This section looks for the strain along [0001] under uniaxial stress that gives Rb4Au7Sn2 (R-3m) a mean nearest-neighbour distance of 2.936 Å, within 0.001 Å. All runs use r2SCAN in VASP. Calculations are available only at -0.75, 0, +0.75 and +1.5 %.

The first run is at +1.5 %. It gives 2.950 Å.

A result that is too high calls for a change of setting. The change is chosen because stretching a crystal usually moves its atoms apart. +0.75 % is taken next. It yields 2.944 Å.

A linear estimate gives about −0.25 %. The run is made at 0 %, as close as the settings allow. The result is 2.939 Å.

The straight line through the last two points gives −0.45 %. The nearest possible setting is −0.75 %. There the value is 2.934 Å.

Between −0.75 % and 0 % there is no further setting. Their results enclose the target of 2.936 Å. Neither lies within the tolerance. −0.75 % is closest, with 2.934 Å. The target would be reached at about −0.45 % on a straight line.